**Exercise: screening films that contain titanium by density of states near the Fermi level**

Which of 12 films that contain titanium has a density of states near the Fermi level of 0.99 states/eV per atom, within 0.03 states/eV per atom? The density of states near the Fermi level is calculated with PBEsol in Quantum ESPRESSO, one candidate at a time.

Earlier calculations give the mean nearest-neighbour distance of each candidate, listed in the table below.

| candidate | crystal structure | film | mean nearest-neighbour distance (Å) |
|---|---|---|---|
| TiW3(010) | Cmmm | 4.5 Å | 2.572 |
| TiMo3N2(010) | Imm2 | 4.2 Å | 2.072 |
| ZrTiSi4(110) | F222 | 6.4 Å | 2.496 |
| TiAl2Cu(100) | Pmn2_1 | 8.2 Å | 2.579 |
| TiNbSi4(010) | Amm2 | 3.5 Å | 2.462 |
| Ti2CO(10-10) | R-3m | 3.5 Å | 1.971 |
| Ti2AlPt2Si3(010) | – | 11 Å, Al at the surface | 2.498 |
| HfTiNbN3(110) | I4mm | 8.7 Å | 2.105 |
| TiCu2AgW(110) | I4mm | 5.7 Å | 2.597 |
| ZrHfTi4N6(100) | C2/m | 4.6 Å | 2.102 |
| TiN(110) | rock salt | 8.9 Å | 2.032 |
| Ti2N(001) | I4_1/amd | 4.4 Å | 2.076 |

We can be guided by a trend seen before in films that contain titanium: those with a larger mean nearest-neighbour distance mostly have a higher density of states near the Fermi level.

1. The first candidate is Ti2N(001), and its density of states near the Fermi level comes out as 0.55 states/eV per atom.
2. The value falls short, which points to a crystal with a larger mean nearest-neighbour distance. For TiNbSi4(010) (mean nearest-neighbour distance 2.462 Å) the calculation yields 0.97 states/eV per atom.

This is the crystal we were looking for, so the search ends after two runs.